La2GeBr2 (single layer): biaxial strain in its plane for a specified electron affinity

Goal: an electron affinity of 4.421 eV for La2GeBr2 (single layer), within 0.010 eV, set by biaxial strain in its plane. All runs are LDA calculations in Quantum ESPRESSO. Runs are possible only at 0, +0.8, +1.6 and +2.4 %.

The first run, at +0.8 %, gives 4.451 eV. This is too high, and one run does not show which direction lowers it. A second run at 0 % gives 4.504 eV. A linear estimate from the last two runs puts the target at about +1.25 %. The run at +1.6 %, the closest setting, gives 4.399 eV. Look at +0.8 % and +1.6 %. No other setting lies between them. The target of 4.421 eV falls between their results. But both results miss the tolerance. So the search ends with +1.6 % as the closest, at 4.399 eV. Drawing a straight line between the two results gives about +1.26 %.